For AlGa2N3 (P3m1), the biaxial strain in the (0001) plane is sought at which the mean nearest-neighbour distance equals 1.932 Å within 0.002 Å. The search uses MACE-MPA-0+D3(BJ) as implemented in MACE 0.3.16. The available runs are restricted to 0, +1.5, +3 and +4.5 %.

At 0 %, the starting point, the result is 1.916 Å.

It is known that stretching a crystal usually moves its atoms apart. With the present value too low, the search therefore moves to +3 %, which returns 1.937 Å.

Since the target falls between the values at 0 % and +3 %, a run at +1.5 %, which sits between them, comes next. This gives 1.928 Å.

No setting meets the tolerance. The target of 1.932 Å lies between the results for the neighbouring settings +1.5 % and +3 %, but neither is close enough. The nearer is +1.5 %, at 1.928 Å. A straight line between the two results reaches the target at about +2.2 %.

A summary of the runs, in the order in which they were undertaken, is given in the following table.

| strain (%) | mean nearest-neighbour distance (Å) |
|---|---|
| 0 | 1.916 |
| 3 | 1.937 |
| 1.5 | 1.928 |